To establish the biaxial strain in the (100) plane that gives Ti2VC3 (Immm) an in-plane stress of -3.46 GPa (tolerance 0.60 GPa), a series of PBEsol calculations was performed with VASP 6.6.1. Runs are available at -1, -0.5, +0.5 and +1 % and at no other settings.

The first calculation, at +0.5 %, gave 3.09 GPa. The current result was too high, and given that more stretching needs more tensile stress, the appropriate next setting was -0.5 %. This run returned -3.18 GPa. The result is within the tolerance, and no further runs were needed. In total the search took two runs.